The task is to find, among 11 crystals that contain silicon, one with a density of 6.3 g/cm³ to within 0.3 g/cm³. I run BLYP+D4 in VASP 6.6.1 for one candidate after another.

The mean atomic mass of all candidates is known beforehand. It is given in the following table.

```json
[
  {"candidate": "SiO2", "structure": "P4_12_12", "mean atomic mass (u)": 20.03},
  {"candidate": "HfSi2", "structure": "Cmcm", "mean atomic mass (u)": 78.22},
  {"candidate": "WSi2", "structure": "I4/mmm", "mean atomic mass (u)": 80.00},
  {"candidate": "TiSi2", "structure": "Fddd", "mean atomic mass (u)": 34.68},
  {"candidate": "TaSi2", "structure": "P6_422", "mean atomic mass (u)": 79.04},
  {"candidate": "MgSi", "structure": "P4/mmm", "mean atomic mass (u)": 26.20},
  {"candidate": "SrAuSi3", "structure": "I4mm", "mean atomic mass (u)": 73.77},
  {"candidate": "SiC", "structure": "P6_3mc", "mean atomic mass (u)": 20.05},
  {"candidate": "MoSi2", "structure": "P6_222", "mean atomic mass (u)": 50.71},
  {"candidate": "NiSi2", "structure": "fluorite", "mean atomic mass (u)": 38.29},
  {"candidate": "SiC", "structure": "wurtzite", "mean atomic mass (u)": 20.05}
]
```

The choice follows what earlier results show for crystals that contain silicon, namely that the density tends to rise with the mean atomic mass.

1. The search begins with SiC (P6_3mc). Its density is 3.2 g/cm³.
2. That is too low, so I take a crystal with a higher mean atomic mass next: NiSi2, whose mean atomic mass is 38.29 u. It gives 4.8 g/cm³.
3. The straight line through the last two results crosses the target at a mean atomic mass near 55.39 u. The nearest candidate still open is MoSi2, with 50.71 u, and its result is 6.3 g/cm³.

That matches the target of 6.3 g/cm³ within the tolerance, and I stop after three runs.